# Change in volume per atom of point defects in crystals that contain arsenic: locating a target value

Which of the 10 point defects in crystals that contain arsenic has a change in volume per atom of -0.76 %, within 0.09 %, is found by calculating candidates in turn with PET-OMAD-S+D3(BJ) in UPET 0.3.1. The following table lists the distance to the site's neighbours of each candidate, known from earlier calculations.

```json
[
  {"candidate": "Al4As2PN", "crystal structure": "Cm", "defect": "Sb-doped, cell of 32 atoms", "mean distance to neighbours (Å)": 2.5650},
  {"candidate": "Al4Sb2AsP", "crystal structure": "P-42m", "defect": "Cd-doped, cell of 32 atoms", "mean distance to neighbours (Å)": 2.6390},
  {"candidate": "GaAs", "crystal structure": "Cmc2_1", "defect": "Te-doped, +1% biaxial strain in the (10-10) plane, cell of 32 atoms", "mean distance to neighbours (Å)": 2.6674},
  {"candidate": "AlIn5As2N4", "crystal structure": "Cm", "defect": "Zn-doped, cell of 36 atoms", "mean distance to neighbours (Å)": 2.3297},
  {"candidate": "GaBAs2", "crystal structure": "R3m", "defect": "Si-doped, cell of 28 atoms", "mean distance to neighbours (Å)": 2.3109},
  {"candidate": "Ga3In2As4P", "crystal structure": "I-4m2", "defect": "12.5% Se", "mean distance to neighbours (Å)": 2.6026},
  {"candidate": "GaIn3AsP3", "crystal structure": "Cm", "defect": "Zn-doped, cell of 32 atoms", "mean distance to neighbours (Å)": 2.3562},
  {"candidate": "Al2AsP", "crystal structure": "Cm", "defect": "8.33% Cd", "mean distance to neighbours (Å)": 2.5237},
  {"candidate": "AlGa5As4P2", "crystal structure": "Pmm2", "defect": "Si-doped, cell of 24 atoms", "mean distance to neighbours (Å)": 2.3182},
  {"candidate": "GaIn2As3", "crystal structure": "I-4m2", "defect": "P-doped, cell of 30 atoms", "mean distance to neighbours (Å)": 2.4534}
]
```

In earlier results for point defects in crystals that contain arsenic, the distance to the site's neighbours and the change in volume per atom mostly rise together: a larger distance to the site's neighbours, a larger change in volume per atom. This trend guides the search among the candidates.

For Sb-doped Al4As2PN, the first candidate, the calculated change in volume per atom is 2.08 %.

The last result is too high, so the next candidate has a smaller distance to the site's neighbours: Si-doped AlGa5As4P2, with 2.3182 Å. It gives -0.71 %.

The tolerance is met, and the search ends with this crystal.